For BeO (wurtzite), we look for the thickness of a film with (11-20) faces at which the electron affinity comes to 0.677 eV, allowing a deviation of 0.005 eV. Each run uses PBE0@PBE in GPAW. These values were computed on structures relaxed beforehand with PBEsol. Calculations are available only at the following settings: 5.4, 8.1, 10.8 and 13.5 Å.

Starting at 10.8 Å, the calculation yields 0.689 eV.

Because the result is too high and one run gives no direction, we add a run at 13.5 Å, which yields 0.677 eV.

Here the result meets the target within the tolerance, and the search is complete after two runs.